**Search among crystals of space group R3m for a given minimum direct gap**

The task is to find, among 13 crystals of space group R3m, one with a minimum direct gap of 4.987 eV to within 0.200 eV. Candidates are calculated one by one with PBE0@PBE in GPAW 26.7.0. The geometries were taken from an earlier relaxation with PBE. For all candidates the mean atomic mass is available in advance:

| candidate | mean atomic mass (u) |
|---|---|
| Na2ZrAlBO6 | 24.64 |
| SiPbC2 | 64.83 |
| BaSnO2 | 72.01 |
| MgHgTeSe | 107.87 |
| NaNbO3 | 32.78 |
| CsLaNF | 76.21 |
| CsClO3 | 43.27 |
| BiSb | 165.37 |
| Al2CS | 24.51 |
| CaSnO2 | 47.70 |
| KBrO3 | 33.40 |
| SiC3 | 16.03 |
| GaInP2 | 61.62 |

Earlier results for crystals of space group R3m show that those with a higher mean atomic mass mostly have a smaller minimum direct gap. This guides the choice of candidate. The first candidate is SiPbC2, with a minimum direct gap of 2.094 eV. The result falls short of the target. The next candidate is therefore SiC3, whose mean atomic mass is lower at 16.03 u, and it yields 4.887 eV. This crystal meets the target within the tolerance and is the one sought, found after two runs.